Screening crystals of three elements for a wanted volume per atom

This search goes through 11 crystals of three elements to find one with a volume per atom of 8.58 Å³, within 0.40 Å³. The volume per atom is calculated for one candidate at a time, using LDA in CP2K.

Known mean atomic mass of the candidates:

\begin{tabular}{lrr}
\hline
candidate & structure & mean atomic mass (u) \\
\hline
ZnGeN2 & P2\_1/c & 42 \\
GaB2N3 & C2/m & 22 \\
GaBO3 & R-3c & 26 \\
ScPO4 & I4\_1/amd & 23 \\
Rb2HgF4 & I4/mmm & 64 \\
SiGeO4 & Cmmm & 27 \\
GeSn5C4 & P3m1 & 71 \\
MgCdTe2 & R3m & 98 \\
CrBrO & Pmmn & 49 \\
Ga3AlN4 & P-4m2 & 37 \\
GaIn5N6 & P3m1 & 61 \\
\hline
\end{tabular}

The choice is guided by a trend seen in earlier results for crystals of three elements: the ones with a higher mean atomic mass mostly have a larger volume per atom.

The first candidate, ZnGeN2, gives 11.55 Å³.

That is too high, so we pick a crystal with a lower mean atomic mass next: Ga3AlN4, whose mean atomic mass is 37 u. It gives 10.95 Å³.

Too high, so the next candidate should have a lower mean atomic mass. We take SiGeO4 (27 u) and get 8.35 Å³.

This is close enough to the target of 8.58 Å³, so the search ends with this crystal after three runs.